## Selecting from crystals that contain barium by formation energy

Goal: a formation energy of -2.756 eV/atom (tolerance 0.100 eV/atom) among 12 crystals that contain barium. Method: MACE-MPA-0 in MACE, one candidate per run. The table below gives the volume per atom of each candidate, taken from earlier calculations.

| candidate | volume per atom (Å³) |
|---|---|
| BaSrZrHfO6 (F-43m) | 14.816 |
| Ba3Zr2TiO9 (P-3m1) | 14.616 |
| BaRu3Pb2O9 (P4/mmm) | 13.042 |
| BaMnPbAs (Imm2) | 29.203 |
| Ba4BiP (Cmcm) | 40.823 |
| BaPO3 (P2_1/c) | 18.257 |
| BaTiS3 (cubic perovskite) | 22.415 |
| BaSrScNbO6 (R3) | 14.052 |
| CsBaI3 (Cmcm) | 54.975 |
| Ba3Ni (Cmmm) | 50.093 |
| BaSrCeSnO6 (Pmmm) | 15.919 |
| BaSr3Sn4O12 (P-42m) | 13.967 |

I guide the choice by a trend seen in earlier results for crystals that contain barium: those with a larger volume per atom mostly have a higher formation energy.

I began with Ba3Zr2TiO9, whose formation energy I calculated as -3.325 eV/atom. The result is below the target. Next came BaTiS3, with a larger volume per atom of 22.415 Å³, which gave -1.612 eV/atom. The two latest results, joined by a straight line, point to a volume per atom of roughly 17.207 Å³. I chose BaPO3, whose volume per atom of 18.257 Å³ is closest, and got -2.791 eV/atom. This crystal is the one I was looking for.